## Searching crystals of space group I-4m2 for a chosen maximum atomic spin moment

This example searches 10 crystals of space group I-4m2 for a maximum atomic spin moment of 0.854 μB, within 0.100 μB. Using GPAW with PBEsol, we calculate the candidates one by one. Earlier calculations already give the mean nearest-neighbour distance of each candidate, as listed in the table below.

| candidate | mean nearest-neighbour distance (Å) |
|---|---|
| TaVO4 | 1.98 |
| SrMnAuAs2 | 2.73 |
| RbMnTe2 | 2.87 |
| CsRbCuBr4 | 2.72 |
| BaNbMnP2 | 2.61 |
| BaNbMnBi2 | 2.96 |
| BaNbMnAs2 | 2.71 |
| CaMnFeAs2 | 2.50 |
| BaNbMnSb2 | 2.88 |
| LaCoPtSi2 | 2.55 |

The choice is guided by earlier results for crystals of space group I-4m2. In these, a larger mean nearest-neighbour distance mostly comes with a larger maximum atomic spin moment.

We begin with BaNbMnSb2. Its maximum atomic spin moment comes out as 3.007 μB. This is above the target. A smaller mean nearest-neighbour distance should help. LaCoPtSi2 has a mean nearest-neighbour distance of 2.55 Å, and its result is 0.853 μB. So the answer is LaCoPtSi2, with a value of 0.853 μB. The search needed two runs.